The question here is at which pressure the density of CoNi2RuSi8 (R3m) reaches 5.291 g/cm³, within 0.010 g/cm³. Calculations with PBEsol in VASP 6.6.1 are used to answer it. Calculations are available only at the following settings: 0, 2, 4, 6 and 8 GPa.

We begin at 4 GPa and obtain 5.353 g/cm³. With the result too high, we can rely on a simple physical fact: pressure raises the density. The setting that this suggests next is 0 GPa, and it gives 5.237 g/cm³. The last two runs, joined by a straight line, suggest about 1.9 GPa. We therefore try 2 GPa, the nearest available setting, which gives 5.297 g/cm³. This is close enough to 5.291 g/cm³ to end the search, which took three runs in total.